This search asks which of 11 crystals of space group C222 reaches a mean nearest-neighbour distance of 2.9465 Å, with a tolerance of 0.0300 Å. The calculations use PET-OMat-S in UPET 0.3.1 and treat the candidates one by one.

Before calculating anything, we collect the known mean atomic mass of every candidate in a table.

\begin{tabular}{lr}
\hline
candidate & mean atomic mass (u) \\
\hline
Fe2SeS & 56 \\
CuPdSn8 & 112 \\
Hf3VSi8 & 68 \\
Na4Au3PdPb4 & 135 \\
ZrHf2TaSi8 & 71 \\
ZrTiNb2Si8 & 46 \\
AuPdSn8 & 125 \\
AgAuSn8 & 125 \\
AlGaIn4As2P4 & 69 \\
AgPdSn8 & 116 \\
HfTiV2O8 & 38 \\
\hline
\end{tabular}

Earlier results for crystals of space group C222 show that those with a higher mean atomic mass mostly have a larger mean nearest-neighbour distance as well, and we can use this to guide our choice.

A first calculation for ZrHf2TaSi8 gives 2.6166 Å.

That falls short of the target, so we move to a higher mean atomic mass and calculate CuPdSn8 (112 u). The result is 2.8086 Å.

To bring the value up toward the target, we pick a crystal with a higher mean atomic mass, namely AuPdSn8 with 125 u. It yields 2.8472 Å.

The result is too low. Following our rule, we turn to Na4Au3PdPb4, which has a higher mean atomic mass of 135 u, and obtain 2.9558 Å.

With this result we have found the crystal we were after, and no further calculations are needed. In total, the search for 2.9465 Å took four runs.